The question was at which strain along [001] under uniaxial stress the mean nearest-neighbour distance of Zr3HfO8 (P-4m2) came to 2.093 Å, within 0.001 Å. This was answered by MACE-MPA-0 calculations in MACE. Only the settings -2.4, -1.6, -0.8 and 0 % were available for runs.

The first run, at 0 %, gave 2.083 Å. The result of the first run, made at an end of the range of settings, was too low. That left only the settings on one side. −1.6 % was tried next and gave 2.090 Å.

A linear estimate placed the target at about −2.29 %. The run was made at −2.4 % instead, as the nearest possible setting, and gave 2.093 Å. That met the target within the tolerance. The search was closed after three runs.